# Selection of crystals of three elements by effective electron mass

The search seeks, among 10 crystals of three elements, one with an effective electron mass of 0.128 mₑ to within 0.010 mₑ, calculating each candidate in turn with r2SCAN+D3(BJ) in VASP. The calculations use structures relaxed earlier with PBEsol.

For each candidate, the minimum direct gap from earlier calculations is as follows.

```
candidate        minimum direct gap (eV)
CdSnO3 (R32)                        1.19
Al6GaN7 (R3m)                       3.82
AlIn4As5 (R3m)                      0.45
Ge5PbC6 (P3m1)                      1.28
CsGeBr3 (R3m)                       0.69
Li4GeO4 (Cmcm)                      4.96
Ga5As4P (R3m)                       1.15
Sn2CO6 (C222)                       2.30
Mg6ZnS7 (R-3m)                      2.84
Mg2Zn3O5 (Imm2)                     2.11
```

Among crystals of three elements, a larger minimum direct gap has mostly gone with a larger effective electron mass in earlier results. The choice of candidates follows this rule.

AlIn4As5 is taken first and gives 0.034 mₑ. To raise the result, CdSnO3, with a larger minimum direct gap of 1.19 eV, is calculated next: 0.185 mₑ. The last two results, joined by a straight line, point to a minimum direct gap near 0.91 eV. Among those left, CsGeBr3 at 0.69 eV is closest, and it gives 0.135 mₑ. CsGeBr3 meets the target of 0.128 mₑ with 0.135 mₑ, after three runs.